Which of 11 crystals of space group Pmmm has a mean nearest-neighbour distance of 1.844 Å, within 0.030 Å? The mean nearest-neighbour distance is calculated one candidate at a time with PBE in VASP 6.6.1.

For each candidate, the mean atomic mass is known in advance. The values are:

| candidate | mean atomic mass (u) |
|---|---|
| Mn2Fe2Ni3Pd | 63.01 |
| TiPb3F10 | 61.39 |
| ZrTeO4F2 | 40.10 |
| MnFeCoPt | 91.20 |
| Ta8C3N5 | 97.10 |
| Fe2CoAg | 69.62 |
| KNaTaNbO6 | 43.19 |
| Cr3SiO8 | 26.01 |
| CrFeNi2 | 56.31 |
| HfSiO4 | 45.10 |
| CoNiCuPt | 94.06 |

For crystals of space group Pmmm, a higher mean atomic mass mostly goes with a larger mean nearest-neighbour distance. The choice of candidate follows this. First candidate: HfSiO4. Result: 1.905 Å. The value is above the target, so we pick a lower mean atomic mass. ZrTeO4F2 has 40.10 u and gives 1.956 Å. The result for ZrTeO4F2 moved away from the target, against the rule of thumb. The mean atomic mass is not all that counts. The search continues. To bring the value down, a crystal with a lower mean atomic mass is chosen. This is Cr3SiO8 (26.01 u), which gives 1.863 Å. This is the crystal sought. The search ends after three runs.